Target: a density of 9.530 g/cm³ for LuH2 (fluorite), with a tolerance of 0.020 g/cm³. The setting to vary is the biaxial strain in the (001) plane, and the calculations use PET-OMat-S in UPET. The settings available for the runs are -3, -2, -1 and 0 %, and no others.

First setting: 0 %. Result: 9.319 g/cm³. So far the result is too low. We know that stretching a crystal usually lowers its density, so the next run uses −2 %. It gives 9.527 g/cm³. That result is close enough to the target of 9.530 g/cm³, and we stop after two runs.